Which of the crystals that contain aluminium has the wanted maximum zone-centre phonon frequency without LO shift

The target is a maximum zone-centre phonon frequency without LO shift of 334.22 cm⁻¹, within 20.00 cm⁻¹. There are 11 crystals that contain aluminium to choose from. Candidates are calculated one by one, using PBE in VASP 6.6.1. Earlier calculations give the mean nearest-neighbour distance of each candidate. The table lists them.

```
candidate     structure  mean nearest-neighbour distance (Å)
Ga3AlN4              Pm                               1.9345
Al3SbP2            P3m1                               2.4303
NbAlSn2O6        P4/mmm                               2.0839
Al3Sb2As          I-4m2                               2.6073
AlGa4SbAs4         Imm2                               2.5155
YAlSi2O7             C2                               1.7139
TiAl2Cu          P4/mmm                               2.6520
YAl2GaN4           P3m1                               1.9612
YAl2        cubic Laves                               2.9439
AlGa3            P4/mmm                               2.9019
AlGaIn2Sb4         Pmm2                               2.7527
```

Earlier results for crystals that contain aluminium show a trend. Those with a larger mean nearest-neighbour distance mostly have a lower maximum zone-centre phonon frequency without LO shift. This guides the choice.

Start with YAl2GaN4. The calculation gives 783.80 cm⁻¹. That is too high. So the next crystal should have a larger mean nearest-neighbour distance. The choice is TiAl2Cu, with a mean nearest-neighbour distance of 2.6520 Å. It gives 286.02 cm⁻¹. A linear estimate from the last two results gives a mean nearest-neighbour distance of about 2.5851 Å. Al3Sb2As is nearest among those left. Its mean nearest-neighbour distance is 2.6073 Å, and it gives 341.41 cm⁻¹. The value lies within the tolerance. The crystal we wanted has been found.